The question is which of 11 crystals of space group I-4 that contain nitrogen reaches a Young's modulus of 84.2 GPa, with a tolerance of 8.0 GPa. PET-OMat-S calculations in UPET test one candidate at a time.

Earlier calculations supply the formation energy for all candidates, which are listed here.

| candidate | formation energy (eV/atom) |
|---|---|
| HfSi4GeN8 | -0.9109 |
| ScAl2GaN4 | -1.2084 |
| Zr5HfN8 | -1.4829 |
| Sc2AlGaN4 | -1.2596 |
| Si4GePbN8 | -0.4793 |
| TiSi4GeN8 | -0.9034 |
| HfSi5N8 | -1.0468 |
| ZnBeGe2N4 | -0.4308 |
| Ge5SnN8 | 0.0347 |
| GeSn5N8 | 0.2415 |
| ZrSi4GeN8 | -0.8864 |

For crystals of space group I-4 that contain nitrogen, earlier results show that the Young's modulus is mostly higher when the formation energy is higher, so the next candidate is chosen with that in mind. The first candidate is HfSi5N8, and its Young's modulus comes out as 171.4 GPa. Too high, so the search moves to a lower formation energy. Zr5HfN8, at -1.4829 eV/atom, gives 65.3 GPa. Linear estimate from the last two results: a formation energy of about -1.4052 eV/atom. The closest remaining candidate is Sc2AlGaN4, at -1.2596 eV/atom, giving 164.1 GPa. The results and the rule behind the search point to a formation energy between -1.4829 eV/atom and -1.2596 eV/atom, and none of the untried candidates lies within that range. Of the crystals computed in three runs, Zr5HfN8 came closest, at 65.3 GPa.